Calculations with PBE in CP2K are used to find the biaxial strain in the (001) plane at which the volume per atom of CaMgHfGe2 (Cmmm) comes to 21.05 Å³, to within 0.05 Å³. Calculations are available only at -2, -1, 0, +1 and +2 %.

Starting at 0 %, the calculation gives 21.36 Å³.

So far the result is too high. It is known that stretching a crystal usually gives it more volume. The search therefore moves to -2 %, and the result there is 20.81 Å³.

A linear estimate from the last two runs places the target at about -1.1 %. The run is made at -1 %, the nearest available setting, and gives 21.08 Å³.

This is within the tolerance of the target, and the search ends here.

The table below summarises every run described above, in the sequence in which it was performed.

```
strain (%)	volume per atom (Å³)
0	21.36
-2	20.81
-1	21.08
```